This section searches 12 crystals that contain nickel for a density of 7.701 g/cm³, with a tolerance of 0.200 g/cm³. We compute the density of one candidate after another with r2SCAN in VASP 6.6.1. We know the mean atomic mass of all candidates in advance, as the table below shows.

```
candidate,mean atomic mass (u)
NiF2 (P4_2/mnm),32.2
ZnNi2Cu (Heusler),61.6
Al3Ni (Cmmm),34.9
Ni7RuSi8 (Cm),46.0
NiSi2P3 (Imm2),34.6
MnGaNi2 (Heusler),60.5
FeNi2Si (Heusler),50.3
BaSr3Ni4O8 (Imm2),47.7
CoNiPdPt (P2/m),104.8
NiN (zinc blende),36.4
LaNiSi (I4_1md),75.2
CoNi2B3 (Cmcm),34.8
```

The choice of candidates draws on earlier results for crystals that contain nickel: within this group, a higher density mostly accompanies a higher mean atomic mass.

1. We begin with CoNi2B3, which gives 7.408 g/cm³.
2. This result is too low, so we turn to a crystal with a higher mean atomic mass: NiN, whose mean atomic mass is 36.4 u. It gives 6.143 g/cm³.
3. The result for NiN moves away from the target, against the rule of thumb, so the mean atomic mass is not all that counts. We continue the search. Since the result falls short of the target, the next candidate has a higher mean atomic mass. We take FeNi2Si (50.3 u) and find 7.573 g/cm³.

With this crystal the search reaches its goal. It takes three runs in all.